# Biaxial strain in the (0001) plane needed for a chosen Fermi velocity in WN (WC type)

The Fermi velocity of WN (WC type) should come to 6.396 ×10⁵ m/s, give or take 0.020 ×10⁵ m/s. We vary the biaxial strain in the (0001) plane and compute the Fermi velocity with PBE+SOC in GPAW 26.7.0. All crystal structures had been relaxed with PBEsol before these calculations. We can only run the calculations at -1.6, -0.8, 0, +0.8 and +1.6 %.

A first calculation at 0 % returns 6.581 ×10⁵ m/s. That is too high. We need a second point to see the trend and choose +0.8 %. The result is 6.473 ×10⁵ m/s. A straight line through the last two points gives about +1.37 %. The nearest available setting is +1.6 %. It yields 6.383 ×10⁵ m/s. The result meets the tolerance. We stop here.